Which of these 11 crystals of space group I-4 has a minimum optical phonon frequency of 42.82 cm⁻¹, within 5.00 cm⁻¹? The minimum optical phonon frequency is calculated for one candidate at a time with PBEsol in VASP 6.6.1.

We have the mean nearest-neighbour distance for all candidates from earlier calculations. They are listed here.

```
candidate   mean nearest-neighbour distance (Å)
ZnIn2S4                                   2.375
BSbO4                                     1.546
YScV2O8                                   1.818
SiGeSn2O8                                 1.787
ZrHfGeSnO8                                1.927
GaCuSiSe4                                 2.333
In2CdS4                                   2.482
AlNO4                                     1.441
MgHgGe2As4                                2.490
Al2CuAuS4                                 2.293
Al5AsP4                                   2.377
```

Earlier results for crystals of space group I-4 show that those with a larger mean nearest-neighbour distance mostly have a lower minimum optical phonon frequency. We use this to choose the next candidate.

First up is Al2CuAuS4, with a minimum optical phonon frequency of 23.34 cm⁻¹.

The result is too low. We move to ZrHfGeSnO8, whose mean nearest-neighbour distance is smaller at 1.927 Å, and get 44.95 cm⁻¹.

This crystal meets the target, and we stop.